This search goes through 11 crystals of space group Pm-3m, one at a time, until one shows a maximum zone-centre phonon frequency without LO shift of 393.22 cm⁻¹ within 20.00 cm⁻¹. Method: MACE-MPA-0 in MACE. Known bulk modulus of the candidates, taken from earlier calculations:

```
candidate  bulk modulus (GPa)
Mg3InB                     56
TaNb3C4                   349
ZrIn3N4                   158
Ca3GaO                     53
Ba3GaO                     31
Hf3TiC4                   268
HfTa3C4                   354
V3WC4                     360
Zn3PbTe4                   44
Hf3NbC4                   296
Sr3GaO                     37
```

Earlier results for crystals of space group Pm-3m show that those with a higher bulk modulus mostly have a higher maximum zone-centre phonon frequency without LO shift. This guides the choice.

1. The search begins with Sr3GaO, whose maximum zone-centre phonon frequency without LO shift is 198.99 cm⁻¹.
2. To raise the result, the next crystal has a higher bulk modulus: Hf3TiC4, at 268 GPa. Its calculation gives 606.05 cm⁻¹.
3. A linear estimate from the last two results points to a bulk modulus near 147 GPa. The closest remaining candidate is ZrIn3N4, at 158 GPa, which gives 386.52 cm⁻¹.

Found after three runs: this crystal is within the tolerance of the target value.